**Finding the right strain along [010] under uniaxial stress for a chosen volume per atom in Ga2BP3 (Cmc2_1)**

For Ga2BP3 (Cmc2_1), the aim is a volume per atom of 16.603 Å³, within 0.010 Å³. The question is what strain along [010] under uniaxial stress gets there, and PET-OMAD-S calculations in UPET 0.3.1 answer it. The calculations can only be run at a fixed set of settings: -1.5, -0.75, 0, +0.75 and +1.5 %.

Starting at 0 %, the calculation gives 16.711 Å³. The result so far is too high, and physics points the way: stretching a crystal usually gives it more volume. Moving accordingly to -1.5 % gives 16.572 Å³. With the target somewhere between the runs at -1.5 % and 0 %, a calculation at -0.75 % follows and yields 16.642 Å³. No available setting hits the target. Between the neighbouring settings -1.5 % and -0.75 %, the results bracket 16.603 Å³ without either being close enough. Of the pair, -1.5 % comes nearest, at 16.572 Å³. Drawing a straight line between the two results suggests the target would be met at about -1.17 %.